**Finding the biaxial strain in the (001) plane that gives Pb2P2O7 (P2_1/c) a set minimum direct gap**

At which biaxial strain in the (001) plane does Pb2P2O7 (P2_1/c) reach a minimum direct gap of 5.193 eV, within 0.006 eV? HSE06@PBE calculations in GPAW answer this. All structures had been relaxed with PBEsol first. The available settings are 0, +1.5, +3 and +4.5 %, and no others.

A first run at +3 % yields 5.296 eV. Too high, and one run shows no direction, so a second run follows at +4.5 %: 5.301 eV. The last step led away from the target. The other side, at +1.5 %, gives 5.251 eV.

Still short of the target, so the next run goes further, to 0 %, and gives 5.190 eV. This meets the target: 0 % gives 5.190 eV, after four runs. Between the runs, an interpolation puts exactly 5.193 eV at about +0.07 %.